**Tuning the mean nearest-neighbour distance of TiSi2 (Fddd) by share of Ti replaced by Ta**

The target is a mean nearest-neighbour distance of 2.5244 Å for TiSi2 (Fddd), with a tolerance of 0.0007 Å. The setting varied is the share of Ti replaced by Ta. Each run uses PBEsol in the unnamed plane-wave code. The set of possible settings was limited to 0, 25, 50, 75 and 100 %.

The starting point is 75 %. It gives 2.5350 Å. The value is too high. A single run cannot show the trend, so we also run at 100 %. That gives 2.5394 Å. A straight line through the last two runs reaches the target at about 15 %. The nearest available setting is 25 %. It gives 2.5247 Å. The result is within the tolerance. No further runs are needed.